A bulk modulus of 261 GPa, within 8 GPa, is sought among 12 crystals of two elements. The bulk modulus of each candidate is obtained separately from a PET-OMat-S calculation in UPET.

The following table gives, for each candidate, the volume per atom obtained in earlier calculations.

```
candidate            volume per atom (Å³)
LuRu (CsCl type)                     18.5
SiGe (Pmma)                          21.9
FeW3 (Fm-3m)                         14.8
MoTe2 (Pa-3)                         25.5
AgPt7 (Fm-3m)                        15.7
Co4N (Pm-3m)                         10.3
SiPb (zinc blende)                   31.2
PdTe2 (Pa-3)                         24.9
ThFe2 (cubic Laves)                  16.7
NbOs2 (cubic Laves)                  16.3
Co3C (R-3c)                           9.6
NbW3 (Cmmm)                          16.6
```

The choice is guided by earlier results for crystals of two elements, in which the bulk modulus mostly falls as the volume per atom rises. Starting with NbOs2, the calculation gives 301 GPa. To bring the result down, a crystal with a larger volume per atom is needed, and ThFe2, with a volume per atom of 16.7 Å³, gives 69 GPa. That is too low, so a crystal with a smaller volume per atom is chosen next: NbW3, whose volume per atom is 16.6 Å³. It gives 262 GPa. The value is close enough to the target of 261 GPa, so the search ends with this crystal.